The task is to find the share of Al replaced by In giving AlN (zinc blende) a volume per atom of 15.73 Å³, to within 0.30 Å³. Runs are done with PBEsol in VASP. At present, runs can be done only at 0, 25, 50, 75 and 100 %.

The first result, at 25 %, is 11.58 Å³.
This falls short of the target. To learn the direction, we run at 75 % and get 14.07 Å³.
The last step moved toward the target without reaching it. At 100 %, further on, the result is 15.52 Å³.
The result meets the target of 15.73 Å³ within tolerance, and the search is complete.